Calculations with LDA in SIESTA 5.4.2 are used to identify, among 13 crystals of four elements, a crystal with a minimum direct gap of 1.7 eV, within 0.1 eV. Candidates are taken one at a time. The candidates and their mean nearest-neighbour distances, taken from earlier calculations, are as follows.

| candidate | structure | mean nearest-neighbour distance (Å) |
|---|---|---|
| Ba2BiAsO6 | Fm-3m | 2.125 |
| InBi2BrO4 | P4/mmm | 2.387 |
| MgCdGe2O6 | R3 | 1.930 |
| Al2GaSb2As | P3m1 | 2.546 |
| ScAgSeS | Cc | 2.447 |
| Cs2MgH2F2 | I4/mmm | 2.263 |
| BaCdW2O8 | I-4 | 1.910 |
| Li2H2SeO | Pm | 1.477 |
| Zn2Cd4SeS5 | P3m1 | 2.424 |
| BaSrZr2O6 | Amm2 | 2.193 |
| KAlC2O6 | R-3 | 1.484 |
| Ba2TaBiO6 | C2/m | 2.142 |
| Ti2SnPbO6 | P4/mmm | 2.101 |

The choice was guided by a trend found in earlier results for crystals of four elements: where the mean nearest-neighbour distance is larger, the minimum direct gap is mostly smaller.

1. The first calculation, for MgCdGe2O6, yields a minimum direct gap of 2.6 eV.
2. The value exceeds the target. The next candidate therefore has a larger mean nearest-neighbour distance: BaSrZr2O6, at 2.193 Å, which gives 3.4 eV.
3. For BaSrZr2O6, the value departs from the target against the expected trend. This shows that other factors besides the mean nearest-neighbour distance play a part. The search continues. To lower the result, a candidate with a larger mean nearest-neighbour distance is selected: Al2GaSb2As (2.546 Å), giving 0.5 eV.
4. A linear estimate based on the two most recent results suggests a mean nearest-neighbour distance near 2.400 Å. Calculated next is InBi2BrO4, the nearest remaining at 2.387 Å, giving 1.7 eV.

Its value lies within the tolerance, and it is thus the crystal sought.